### Which pressure gives the target Fermi velocity for InAg3 (Cu3Au type)

I wanted to find the pressure at which InAg3 (Cu3Au type) had a Fermi velocity of 12.814 ×10⁵ m/s, to within 0.030 ×10⁵ m/s, and ran LDA calculations in ABINIT 10.8.3 to find it. I was limited to runs at 0, 2.5, 5 and 7.5 GPa, so no intermediate settings were tried.

The starting point was 0 GPa, and the run there gave 12.477 ×10⁵ m/s. The result from the first run, made at an end setting, was too low. Because no setting existed past that end, the search could only continue in one direction, and 2.5 GPa gave 12.661 ×10⁵ m/s.

A straight line through the last two runs reached the target at about 4.6 GPa. The nearest available setting was 5 GPa, which gave 12.832 ×10⁵ m/s. With that run inside the tolerance, the search was complete after three runs.